Here the question is which of 12 crystals that contain barium reaches a formation energy of -0.83 eV/atom, within 0.10 eV/atom. The candidates are calculated with r2SCAN in VASP 6.6.1, one at a time.

Each candidate's volume per atom has been calculated before, and the values are summarised below.

```
candidate   structure  volume per atom (Å³)
BaWO4          I4_1/a                 16.86
BaCaF4           R-3m                 16.75
BaSr2Nb3O9      P-3m1                 13.37
Ba2AsCl          R-3m                 36.72
Ba3Nb2SnO9      P-3m1                 13.96
BaPbPI           Pmm2                 47.93
BaBiO3            R-3                 16.62
BaAg2SnS4        C2/m                 23.61
Ba3CaTa2O9   P6_3/mmc                 15.64
Ba2AuN            R3m                 28.07
Ba2InSbO6       Fm-3m                 14.27
BaS         rock salt                 33.56
```

The choice is guided by earlier results for crystals that contain barium. In these, a larger volume per atom mostly comes with a higher formation energy.

First we calculate BaSr2Nb3O9 and obtain -3.15 eV/atom.

That is too low, so the next candidate should have a larger volume per atom: Ba2AsCl, at 36.72 Å³. It gives -2.01 eV/atom.

Below the target: a larger volume per atom is needed, and BaPbPI, at 47.93 Å³, gives -0.83 eV/atom.

With this result the search ends: this crystal is the one that was looked for.